Finding the biaxial strain in the (001) plane that gives LaLuO3 (P2_1/m) a set minimum direct gap

This section looks at the minimum direct gap of LaLuO3 (P2_1/m). We look for the biaxial strain in the (001) plane where it equals 4.243 eV, within 0.020 eV. All runs use PBEsol in VASP 6.6.1. The runs are limited to -1, 0, +1 and +2 %.

The first result, at 0 %, is 4.122 eV. The result is too low. One run is not enough to show the direction. So we also run at -1 %, which gives 4.036 eV. A linear estimate from the last two runs gives about +1.4 %. The closest setting we have is +1 %. The run there gives 4.204 eV. The last step went the right way, but not far enough. So we go further, to +2 %. This gives 4.285 eV. The settings +1 % and +2 % are neighbours. The target of 4.243 eV lies between their results. Neither result is within the tolerance. The closest one is +1 %, with 4.204 eV. A straight line between the two results reaches the target at about +1.5 %.